# Films that contain oxygen screened for a target electron affinity

We seek, among 11 films that contain oxygen, a crystal with an electron affinity of 3.91 eV. A deviation of 0.10 eV is accepted. Each candidate is calculated separately with PBE, using Quantum ESPRESSO. Each candidate's mean nearest-neighbour distance is available from earlier calculations. These values appear in the table that follows.

| candidate | crystal structure | film | mean nearest-neighbour distance (Å) |
|---|---|---|---|
| SiGeO4(001) | P2_1/c | 9.4 Å | 1.735 |
| CaO(110) | rock salt | 6.8 Å | 2.243 |
| SnPbO2(11-20) | R3m | 3.8 Å | 2.165 |
| LaAlO3(100) | I4/mcm | 8.1 Å | 1.979 |
| YScO3(11-20) | P3m1 | 7.1 Å | 2.070 |
| BaSrZr2O6(100) | I-42m | 8.8 Å | 2.149 |
| K4I2O(100) | I4/mmm | 8.0 Å | 2.896 |
| Y2HfO5(001) | Cmcm | 16.3 Å | 2.105 |
| Sr2HfTiO6(100) | I4/m | 8.5 Å | 2.057 |
| In2O3(010) | Pbcn | 8.4 Å | 2.122 |
| ZrSiO4(001) | I4_1/a | 5.3 Å | 1.739 |

Earlier results suggest a rule that holds for films that contain oxygen. Where the mean nearest-neighbour distance is larger, the electron affinity is mostly smaller. We follow this rule in choosing candidates.

The search starts with BaSrZr2O6(100), which gives 2.15 eV. The result lies below the target. We therefore turn to a crystal with a smaller mean nearest-neighbour distance: ZrSiO4(001), at 1.739 Å. Its value is 3.30 eV. This is too low. The next candidate should have a smaller mean nearest-neighbour distance. We take SiGeO4(001), with a mean nearest-neighbour distance of 1.735 Å. It gives 4.48 eV. This search closes without a result after three runs. Its guiding rule and the values found so far point to a mean nearest-neighbour distance above 1.735 Å and below 1.739 Å. No candidate left untried lies in that window. The best approach was 4.48 eV, for SiGeO4(001).